Dependence of the volume per atom of AlFe (CsCl type) on biaxial strain in the (001) plane

We sought the biaxial strain in the (001) plane at which the volume per atom of AlFe (CsCl type) reaches 11.889 Å³, within 0.010 Å³, using PBE calculations in GPAW. The calculations are limited to -0.8, 0, +0.8 and +1.6 %.

The starting point was 0 %, which gave 11.975 Å³. So far the result is too high. It is known that stretching a crystal usually gives it more volume. The search therefore moves to -0.8 %. There the value is 11.887 Å³.

This lies within the tolerance of the target value. No further runs are needed. From interpolation between the runs, exactly 11.889 Å³ corresponds to about -0.782 %.